Target shear modulus in crystals of the WC type

The task is to find, among 11 crystals of the WC type, one with a shear modulus of 64 GPa, within 7 GPa. Candidates are calculated one by one with MACE-MPA-0 in MACE 0.3.16. Earlier calculations give the formation energy for each candidate. The values are listed below.

| candidate | formation energy (eV/atom) |
|---|---|
| CuRh | 0.070 |
| WP | -0.333 |
| CoAg | 0.453 |
| AgMo | 0.548 |
| CrC | 0.054 |
| WN | -0.259 |
| NbP | -1.006 |
| WC | -0.120 |
| NiPd | 0.090 |
| MoC | -0.084 |
| TmSc | 0.026 |

Among crystals of the WC type, those with a higher formation energy mostly have a lower shear modulus. We use this trend to choose the next candidate.

For the first candidate, CoAg, the shear modulus is 47 GPa. Since the result is too low, the next choice is NiPd, with a lower formation energy of 0.090 eV/atom. The calculation gives 65 GPa. The result matches the target within the tolerance. The search ends with this crystal after two runs.